Pressure as a means of setting the mean nearest-neighbour distance of Sb4Te3S3 (C2/m)

For Sb4Te3S3 (C2/m), the question is which pressure brings the mean nearest-neighbour distance to 2.763 Å, within 0.001 Å. This is answered by calculations with PBE+D3(BJ) in VASP 6.6.1. Runs are limited to 0, 1, 2 and 3 GPa, and no intermediate settings are available.

The initial calculation at 0 GPa yields 2.770 Å. So far the value is too high. It is known that pressure usually brings the atoms closer together. The search therefore moves to 1 GPa, which gives 2.763 Å. This lies within the tolerance, and the search is complete after two runs in total.